Finding the biaxial strain in the (0001) plane at which SiC (R3m) reaches a set electronic permittivity

The task is to find the biaxial strain in the (0001) plane at which SiC (R3m) has an electronic permittivity of 7.231, to within 0.007. I use PBEsol in the unnamed code for the runs. Runs are possible at -1.6, -0.8, 0, +0.8 and +1.6 %, and at no settings outside this list.

I start at 0 %, which gives 7.191. That is too low, and one run does not tell me which way to go, so I make a second run at -0.8 %. It gives 7.160. A linear estimate from the last two runs puts the target near +1.03 %, so I run at +0.8 %, the closest setting available. It gives 7.226. With that, the target is met and no further runs are needed.